### Candidates for a given effective hole mass among crystals of four elements

The question addressed is which of 14 crystals of four elements has an effective hole mass of 1.952 mₑ, within 0.040 mₑ. The effective hole mass is calculated one candidate at a time with PBEsol in VASP.

Earlier calculations provide the band gap of every candidate, as shown below.

```
candidate            band gap (eV)
La2ScTaO7 (Cmmm)               2.7
AlGa4AsP4 (R3m)                1.2
Al2Ga4AsP5 (Pmm2)              1.3
Y2Tl2Te3S (Cm)                 0.8
Li3Ag3I5Br (P3m1)              1.4
AlCuSeS (Pmm2)                 1.0
Zn3CdTe3Se (Pmm2)              0.9
Li4Zn3CdAs4 (P-43m)            0.5
Li4Zn4SbP3 (P-43m)             0.4
LaY5Nb2O14 (C2/m)              2.9
AlGaB2N4 (R3m)                 2.6
Zn3TeSeS (Imm2)                1.0
Ca6As2Br3Cl3 (Pmmm)            1.5
YGa2In3N6 (P3m1)               0.6
```

In choosing candidates, use is made of earlier results for crystals of four elements, in which a larger effective hole mass was mostly found where the band gap was larger.

A first calculation was made for Li4Zn4SbP3, giving 0.163 mₑ. Since the result was too low, LaY5Nb2O14 was chosen next for its larger band gap of 2.9 eV. A value of 1.972 mₑ was obtained. The result matches the target, 1.952 mₑ, and this crystal is accepted. The search is completed after two runs.